## On the strain along [0001] under uniaxial stress at which ScGaCu2O4 (P-3m1) attains a prescribed transverse strain

To find the strain along [0001] under uniaxial stress that brings the transverse strain of ScGaCu2O4 (P-3m1) to 0.32 % within 0.06 %, a series of PBEsol calculations was run in ABINIT. Calculations are, however, available only at -1.6, -0.8, +0.8 and +1.6 %, so the answer must be drawn from these settings alone.

Starting at +1.6 %, one obtains -0.56 %. It is known that a crystal that is stretched in one direction usually shrinks across it. As the result obtained so far is too low, the search moves accordingly to -0.8 %, where the value is 0.30 %. The search ends at -0.8 %, which gives 0.30 % and thus meets the target of 0.32 %. It required two runs.